Using VASP at the PBE level, we search for the biaxial strain in the (0001) plane at which the volume per atom of BaTiO3 (R3m) equals 13.17 Å³ within 0.07 Å³. In the present work, only the settings -3, -1.5, 0, +1.5 and +3 % were accessible to calculation.

The first run, at 0 %, gives 13.54 Å³. The current value is too high. As stretching a crystal usually gives it more volume, the appropriate next setting is −1.5 %, for which the calculation returned 13.19 Å³. The result agrees with the target of 13.17 Å³ within the tolerance, which concludes the search.